PBEsol calculations in VASP locate the strain along [001] under uniaxial stress that gives ZrTiN2 (P4/mmm) a Fermi velocity of 7.68 ×10⁵ m/s, within 0.01 ×10⁵ m/s. The available runs cover -1.5, -1, -0.5 and 0 % and no settings in between.

We start at 0 % and obtain 7.52 ×10⁵ m/s.

The search opens at the extreme end of the range, and the result there is too low. That leaves settings on one side only. We run -0.5 % next and obtain 7.58 ×10⁵ m/s.

A linear estimate from the last two results points to roughly -1.33 %, so the next run goes to -1.5 %, the closest available setting, and returns 7.68 ×10⁵ m/s.

This is close enough to 7.68 ×10⁵ m/s to meet the tolerance, so no further runs follow.